Target for FeC5O5 (C2/c): density of 2.41 g/cm³, tolerance 0.03 g/cm³. The setting varied is pressure. Calculations use HSE06+D3 in VASP. Runs are possible only at 0, 1.5, 3 and 6 GPa.

The starting run, at 0 GPa, yields 1.86 g/cm³. As pressure raises the density, a value that is too low calls for a step toward 3 GPa. That run gives 2.22 g/cm³. The last two runs put the target at about 4.6 GPa on a straight line. The closest setting, 6 GPa, gives 2.42 g/cm³. This is within tolerance of the target, so the search ends.